**Zr4Al2CN (P-3m1) and the strain along [11-20] under uniaxial stress needed for a target density**

This search asks which strain along [11-20] under uniaxial stress gives Zr4Al2CN (P-3m1) a density of 5.63 g/cm³, to within 0.01 g/cm³. Each step is a PBEsol calculation in VASP. Only the settings -4.5, -3, -1.5 and 0 % are available for calculation.

The search opens at 0 % with a result of 5.58 g/cm³. So far the result is too low, and physics points the way: stretching a crystal usually lowers its density. The search therefore tries −3 % and obtains 5.67 g/cm³. Drawing a straight line through the two latest points puts the target near −1.7 %. At −1.5 %, the nearest setting we can use, the value is 5.63 g/cm³. That is within the tolerance, so the search stops here.

Here are all the runs, in the order they were made.

| strain (%) | density (g/cm³) |
|---|---|
| 0 | 5.58 |
| −3 | 5.67 |
| −1.5 | 5.63 |